For AlP (zinc blende), the mean nearest-neighbour distance should come to 2.3745 Å, within 0.0010 Å, and the task is to find the biaxial strain in the (001) plane that does this. Calculations are made with PET-OMat-S in UPET 0.3.1. The setup allows runs at -1.6, -0.8, 0, +0.8 and +1.6 %, with no settings in between or beyond these.

First run: at 0 %, the value is 2.3851 Å. So far the result is too high. It is known that stretching a crystal usually moves its atoms apart. That points to −1.6 % as the next setting, and it gives 2.3720 Å. The target lies between the results at −1.6 % and 0 %, so the next run is at −0.8 %, between them. It gives 2.3784 Å. Result: no suitable setting. −1.6 % and −0.8 % are adjacent, and the target of 2.3745 Å falls between their values, though neither is within the tolerance. Of the two, −1.6 % is closer, giving 2.3720 Å. Linear interpolation suggests the target would be met at about −1.29 %.